The question addressed here is at which biaxial strain in the (010) plane the band gap of Ge2SiN4 (P2_1/m) comes to 2.73 eV within 0.04 eV. Calculations with PBEsol in Quantum ESPRESSO provide the answer. Runs can be carried out at 0, +1, +2 and +3 %, and at no other setting.

The search begins at 0 %, where the result is 2.90 eV. The value from the first run, made at the end of the available range, is too high. The search accordingly moves to the settings that remain on one side, beginning with +1 %, which gives 2.71 eV. This value lies within the tolerance of the target, so the search stops here.